The question for this entry: at which biaxial strain in the (100) plane does the density of Mg2AlCuSe4 (I-42m) reach 4.00 g/cm³, within 0.01 g/cm³? We answer it with AM05 calculations in VASP 6.6.1. The setup allows runs at -3, -1.5, 0, +1.5 and +3 % and at nothing in between.

At 0 % the result is 3.96 g/cm³. The current result is too low. It helps to recall that stretching a crystal usually lowers its density. Following that, we moved to -3 %, with a result of 4.05 g/cm³. The linear estimate from the two latest results is about -1.3 %. At -1.5 %, the nearest available setting, the result is 4.00 g/cm³. The result lies within the tolerance, and we stop the search at this point.